Out of 11 crystals of space group P2/m, which one has a mean nearest-neighbour distance of 3.00 Å, to within 0.03 Å? I calculated the candidates one by one with PBEsol in VASP 6.6.1. The mean atomic mass is already known for every candidate, as listed below.

| candidate | mean atomic mass (u) |
|---|---|
| Y6ScBN8 | 43.8 |
| TiTaMo2 | 105.2 |
| In2Au3Pd2Si3 | 111.8 |
| Fe5Co2NiPt2 | 84.6 |
| IrMo3O8 | 50.7 |
| TiTa2VGe4 | 93.9 |
| InBi | 161.9 |
| Ti2CoMo | 62.7 |
| Y6ScInN8 | 50.3 |
| LiNiSe2S2 | 47.9 |
| MnCoAs4 | 68.9 |

In crystals of space group P2/m, the mean atomic mass and mean nearest-neighbour distance have tended to move together in earlier results: a higher mean atomic mass mostly means a larger mean nearest-neighbour distance. That guides the search.

First up is TiTa2VGe4, and its mean nearest-neighbour distance is 2.54 Å. That falls short, so the next candidate is InBi, with a higher mean atomic mass of 161.9 u. Its result is 3.08 Å. This is too high. Going to a lower mean atomic mass leads to In2Au3Pd2Si3, at 111.8 u, which gives 2.57 Å. At this point there is nothing left to try. The rule we used, together with the values already in hand, puts the mean atomic mass of the wanted crystal between 111.8 u and 161.9 u, with 3.00 Å as the aim. None of the untried candidates has a value in that range. For reference, InBi came closest at 3.08 Å.